Biaxial strain in the (11-20) plane needed for a target minimum direct gap in GeTe (R3m)

The question is which biaxial strain in the (11-20) plane brings the minimum direct gap of GeTe (R3m) to 0.58 eV, within 0.01 eV. It is answered with PBEsol in the unnamed code. The data set covers -0.8, 0, +0.8 and +1.6 % and no other settings.

At 0 %, the first run gives 0.54 eV. The result is below the target. A second run at -0.8 % shows the direction. It gives 0.48 eV.

A linear estimate from the last two runs gives about +0.53 %. We run at the nearest setting, +0.8 %, and get 0.58 eV. That is within the tolerance. In total the search took three runs.

All runs from this search are listed below in the order they were made.

| strain (%) | minimum direct gap (eV) |
|---|---|
| 0 | 0.54 |
| -0.8 | 0.48 |
| 0.8 | 0.58 |